I searched for the biaxial strain in the (001) plane that gave AlGa2As3 (Imm2) an in-plane stress of -1.24 GPa within 0.20 GPa, calculating each setting with PBEsol in GPAW. Runs were possible at -2, -1, +1 and +2 % and at no other settings.

Starting at -2 %, I got -2.38 GPa. With the result too low, I used the fact that more stretching needs more tensile stress to pick the side of the next step. +1 % gave 1.07 GPa.

A linear estimate from the previous two points gave about -1.0 %. I ran the nearest available setting, -1 %, which gave -1.15 GPa. With that run inside the tolerance, the search was complete after three runs.